## Search over strain along [001] under uniaxial stress for a target band gap of ZrO2 (Pca2_1)

At which strain along [001] under uniaxial stress does ZrO2 (Pca2_1) reach a band gap of 3.838 eV, within 0.005 eV? This is determined by calculations with PBE in CP2K. The permitted settings are -1.6, -0.8, 0, +0.8 and +1.6 %. No other values can be requested.

The search starts at +0.8 %, which gives 3.820 eV.

Too low. To find the direction, the next run is made at -0.8 %, giving 3.865 eV.

A linear estimate based on the last two runs gives +0.16 %. The closest available setting is 0 %. It yields 3.836 eV.

That lies within the tolerance, so no further runs are made.